Problem: find the strain along [111] under uniaxial stress for which the calculated volume per atom of KTaO3 (cubic perovskite) lies within 0.010 Å³ of 12.949 Å³. Method: rVV10, in Quantum ESPRESSO. Only the following settings are available for runs: -4.5, -3, -1.5 and 0 %.

Starting at 0 %, we find 13.032 Å³. Because stretching a crystal usually gives it more volume, a result that is too high points toward -1.5 %. Running at -1.5 %, we obtain 12.946 Å³. That is within the tolerance, and the search is complete.